Here the question is which of 10 crystals that contain scandium reaches a formation energy of -0.50 eV/atom, within 0.04 eV/atom. The candidates are calculated with vdW-DF-C09 in SIESTA, one at a time.

For each candidate we already know the mean atomic mass, as the following table shows.

| candidate | structure | mean atomic mass (u) |
|---|---|---|
| YSc2In2N5 | I4mm | 47.8 |
| Sc2SnPbO6 | P4/mmm | 51.2 |
| ScGeSbTe4 | R3m | 107.1 |
| Sc2BiSbS4 | C2 | 68.6 |
| ScAgGe | P-62m | 75.2 |
| Sc2Zn2S5 | P-3m1 | 42.3 |
| Sc3TiAl2O9 | P4/mmm | 25.4 |
| ScFeGe | P-62m | 57.8 |
| ScGe2SbSe5 | P3m1 | 78.5 |
| ScNbP2Br2 | Pm | 59.9 |

For crystals that contain scandium, a higher mean atomic mass has mostly gone together with a higher formation energy in earlier results. We use this to decide which candidate to try.

The first candidate is ScFeGe, with a formation energy of -0.59 eV/atom. Below the target: a higher mean atomic mass is needed, and ScNbP2Br2, at 59.9 u, gives -1.06 eV/atom. Contrary to the rule of thumb, ScNbP2Br2 takes us further from the target. This shows that the mean atomic mass is not the only thing that matters, and we go on. As the value falls short of the target, a crystal with a higher mean atomic mass is chosen next. This is ScGe2SbSe5, at 78.5 u, and the result is -0.71 eV/atom. That is too low, so the next candidate should have a higher mean atomic mass: ScGeSbTe4, at 107.1 u. It gives -0.52 eV/atom. With -0.52 eV/atom, ScGeSbTe4 reaches the target of -0.50 eV/atom, after four runs in all.